This search asks at which share of Bi replaced by Mg the volume per atom of LiBi (P4/mmm) reaches 23.95 Å³, within 0.20 Å³. RPBE calculations in VASP 6.6.1 answer it. For this question, the data set offers runs at 0, 25, 50, 75 and 100 % and nowhere else.

We start at 100 % and obtain 20.97 Å³. A value that is too low at the outermost setting leaves only one direction open. The search therefore tries 50 % next and obtains 22.14 Å³.

The direction is right but the step is too small. A run further on, at 25 %, gives 24.03 Å³. With this result inside the tolerance, the search is complete. Interpolated between the runs, exactly 23.95 Å³ corresponds to about 26.1 %.